Ga2TeSe (R3m): band gap against strain along [1-100] under uniaxial stress

Ga2TeSe (R3m): which strain along [1-100] under uniaxial stress gives a band gap of 0.232 eV, to within 0.004 eV? Calculations with PBE+D3(BJ) in the unnamed code should answer this. We are restricted to 0, +0.75, +1.5 and +2.25 %. Any other setting cannot be run.

Began at +2.25 % and got 0.221 eV. A value below the target at the end of the range leaves only one direction open. The run with +0.75 % comes next and gives 0.269 eV.

The target lies between the results at +0.75 % and +2.25 %, so next run at +1.5 %, between the two: 0.239 eV. Between +1.5 % and +2.25 % there is no further setting, and the target of 0.232 eV sits between them. Neither result is within tolerance. Nearest: +1.5 %, giving 0.239 eV. Interpolating linearly gives about +1.79 %.